Aim: among 8 crystals of space group C2/m, find one with a band gap of 0.23 eV, within 0.03 eV. Candidates are calculated one by one with PBEsol+D3 in GPAW. Before these calculations, each structure was relaxed with r2SCAN+D3(BJ). The table gives the known mean atomic mass of each candidate.

| candidate | mean atomic mass (u) |
|---|---|
| GaInS2 | 62 |
| As2Se3 | 77 |
| GeSn2Se6 | 87 |
| BiSe2 | 122 |
| ZnPS3 | 39 |
| BiTe2 | 155 |
| BiS2 | 91 |
| GaTe | 99 |

Among crystals of space group C2/m, those with a higher mean atomic mass have mostly had a smaller band gap in earlier results. The choice follows this trend.

For BiS2, calculated first, the result is 0.98 eV.

The result is too high. The next candidate is BiTe2, with a higher mean atomic mass of 155 u. It gives 0.25 eV.

This crystal meets the target within tolerance, found after two runs. End of search.